The question is which of 13 crystals that contain potassium has a band gap of 3.737 eV, to within 0.200 eV. We answer it with GLLB-SC calculations in GPAW, one candidate at a time. The calculations start from structures relaxed with r2SCAN.

The following table gives the mean atomic mass of each candidate, available before the search.

\begin{tabular}{lrr}
\hline
candidate & structure & mean atomic mass (u) \\
\hline
KAgO & I4/mmm & 54.32 \\
K2SeBr6 & Fm-3m & 70.73 \\
KYSn2O6 & Amm2 & 46.14 \\
CsKMgSe2 & P-4m2 & 70.85 \\
KZnF3 & cubic perovskite & 32.29 \\
KTaO3 & R-3 & 53.61 \\
K2SnBr6 & Fm-3m & 75.15 \\
KClO3 & Pnma & 24.51 \\
K3AuO & Pm-3m & 66.05 \\
K2AgSbBr6 & Fm-3m & 78.72 \\
K2PdCl4 & P4/mmm & 46.63 \\
KCl & CsCl type & 37.27 \\
KTaO3 & Cmmm & 53.61 \\
\hline
\end{tabular}

For crystals that contain potassium, earlier results link a higher mean atomic mass to a smaller band gap in most cases, which directs the search.

The first candidate, K3AuO, gives 2.988 eV.

Since the result is too low, the next candidate has a lower mean atomic mass. For KAgO (54.32 u), we obtain 3.668 eV.

The result identifies this crystal as the one sought.